The question here is what strain along [0001] under uniaxial stress brings the density of MgGeN2 (P3m1) to 4.374 g/cm³, within 0.004 g/cm³. Runs with r2SCAN+D3(BJ) in VASP 6.6.1 are used to find it. The settings covered by the runs are -1.6, -0.8, 0, +0.8 and +1.6 %. No other settings can be checked with this data.

The first run, at -1.6 %, gives 4.416 g/cm³. We know that stretching a crystal usually lowers its density. With the value so far too high, the next run is placed at -0.8 %. It gives 4.395 g/cm³. The last two runs define a straight line that meets the target at about 0.00 %. The nearest setting available is 0 %, where the calculation gives 4.374 g/cm³. The result is within the tolerance, so the search stops here.